I looked for the biaxial strain in the (0001) plane at which HfSeS (P3m1) has a volume per atom of 21.51 Å³, allowing 0.07 Å³ either way, and used PBE+D3(BJ) in GPAW 26.7.0 for every run. Runs can be done at -3.6, -2.4, -1.2 and 0 % and at no other setting.

The first run, at 0 %, gave 22.86 Å³. The current value is too high. Stretching a crystal usually gives it more volume, so I chose -2.4 % as the next setting. It gave 21.97 Å³.

Following a straight line through the last two runs leads to about -3.6 %. The nearest available setting, -3.6 %, gave 21.51 Å³. Since this lies within the tolerance, no further runs were needed. The search took three runs in total.

The table below lists every run described above, in the order in which I made them.

```
strain (%)  volume per atom (Å³)
0                          22.86
-2.4                       21.97
-3.6                       21.51
```